To find which of 11 crystals that contain oxygen has a volume per atom of 31.90 Å³, within 0.50 Å³, we run vdW-DF-cx calculations in SIESTA on one candidate at a time.

Each candidate's mean atomic mass is already available:

| candidate | structure | mean atomic mass (u) |
|---|---|---|
| AlAuO2 | P4/mmm | 64.0 |
| GaCuO2 | P6_3/mmc | 41.3 |
| Sr3SeO2 | I4/mmm | 62.3 |
| AlAgO2 | P4/mmm | 41.7 |
| CaTiCl2O2 | Pmm2 | 31.8 |
| ScAlGaInO6 | R3 | 35.2 |
| LaYAl2O6 | R32 | 37.8 |
| Li2TaCo3O8 | R-3m | 35.7 |
| WSnO5 | I4mm | 54.6 |
| La2SO2 | P-3m1 | 68.4 |
| Ba3PbO | Pm-3m | 127.0 |

Earlier results for crystals that contain oxygen show that those with a higher mean atomic mass mostly have a larger volume per atom. We use this to guide the choice.

1. The first candidate is WSnO5, with a volume per atom of 18.95 Å³.
2. Since the value is too low, the next candidate has a higher mean atomic mass: La2SO2 with 68.4 u, giving 19.45 Å³.
3. Too low. We pick a crystal with a higher mean atomic mass, Ba3PbO (127.0 u), and get 32.19 Å³.

This crystal meets the target within the tolerance, and the search ends after three runs.